**A screen of crystals that contain zinc for a desired formation energy**

Among 10 crystals that contain zinc, the search is for a crystal with a formation energy of −0.62 eV/atom, within 0.07 eV/atom, and the candidates are taken one by one and calculated with PBE using Quantum ESPRESSO.

Previous calculations supply the mean nearest-neighbour distance of all candidates considered here, which are listed in the following table.

```
candidate	structure	mean nearest-neighbour distance (Å)
ZnCdW2O8	P2	1.90
ZnCd3TeSe3	R3m	2.60
Li2Zn	P6/mmm	2.61
ZnGa2Te4	I-4	2.68
ZrTiZn2O6	C2/m	1.96
Zn5Te2S3	R3m	2.42
ZnCdTe2	R3m	2.73
MnZn	CsCl type	2.62
Ti2Zn	I4/mmm	2.82
Zn2Hg3PbS6	P3m1	2.50
```

Among crystals that contain zinc, a larger mean nearest-neighbour distance has mostly gone together with a higher formation energy in earlier results, which provides a guide for the search. Starting with ZnGa2Te4, the calculation gives a formation energy of −0.38 eV/atom. Since this is too high, a crystal with a smaller mean nearest-neighbour distance is taken next: ZnCd3TeSe3, with a mean nearest-neighbour distance of 2.60 Å, which gives −0.57 eV/atom. With this result, the crystal in question is identified as the one that was sought, after two runs in total.